# A search for a target band gap of HfSeS (C2/m) by adjusting the pressure

The question here is which pressure brings the band gap of HfSeS (C2/m) to 0.27 eV within 0.03 eV. It is answered with r2SCAN+rVV10 calculations in VASP. At settings other than 0, 1.5, 3, 4.5 and 6 GPa, no runs could be done.

The first run, at 0 GPa, gives 0.90 eV. With the first run at the limit of the range and its value too high, only the settings on the far side were left to try. 3 GPa came next and gave 0.54 eV. The last step went the right way but not far enough, so the next run is at 6 GPa, further on. It gives 0.27 eV. The result lies close enough to 0.27 eV to count as a match, and the search stopped here.